We want the pressure at which PtIrGe2 (Pmn2_1) has a lattice parameter c of 6.08 Å, give or take 0.01 Å, and find it with PET-OMat-S in UPET. We can run calculations at 0, 3, 6, 9 and 12 GPa and at no other settings.

The search begins with a run at 0 GPa, giving 6.25 Å. So far the result is too high, and we know that pressure usually shortens the lattice parameters. That points to 3 GPa as the next setting. It gives 6.20 Å. From a straight line through the last two runs, the target should lie near 10.2 GPa. A run at 9 GPa, the nearest setting on offer, gives 6.12 Å. A linear estimate from the last two runs gives about 12.0 GPa. The nearest setting we can use is 12 GPa, and it yields 6.09 Å. The result lies within the tolerance, which ends the search after four runs.

All of the runs above are collected in the following table, in the order in which they were made.

| pressure (GPa) | c (Å) |
|---|---|
| 0 | 6.25 |
| 3 | 6.20 |
| 9 | 6.12 |
| 12 | 6.09 |